Among 10 crystals of space group P4mm, one with a Young's modulus of 139 GPa is sought. The tolerance is 5 GPa. Calculations run one by one with SevenNet and SevenNet-0. The volume per atom of every candidate is known from earlier calculations. It is listed below.

| candidate | volume per atom (Å³) |
|---|---|
| TiSnPb2O6 | 14.92 |
| ZrHfCu6B | 13.46 |
| Al5Ni3CuRh | 12.65 |
| La2SnPbO2 | 24.49 |
| FeCo2Ni | 10.81 |
| Ni3Pd2Pt3 | 13.92 |
| Ca2Al3As3 | 21.22 |
| TaAlCoNi | 12.95 |
| Fe2Co3Cu3 | 11.42 |
| Al5CoNi3Cu | 12.26 |

The choice of candidate follows a rule for crystals of space group P4mm. In earlier results, a larger volume per atom mostly came with a lower Young's modulus.

The calculation for La2SnPbO2 comes first. Its Young's modulus is 42 GPa. The result falls short. Next comes TiSnPb2O6, with a smaller volume per atom of 14.92 Å³. The calculation gives 78 GPa. The value is too low. The search moves to a smaller volume per atom. For FeCo2Ni, with 10.81 Å³, the result is 181 GPa. The linear estimate from the last two results is a volume per atom of roughly 12.49 Å³. Al5Ni3CuRh, with 12.65 Å³, is the closest of those left, and its result is 89 GPa. The last two results, joined by a straight line, suggest a volume per atom of about 11.65 Å³. Among those left, Fe2Co3Cu3 (11.42 Å³) is closest, and it gives 136 GPa. This crystal is the one that was looked for.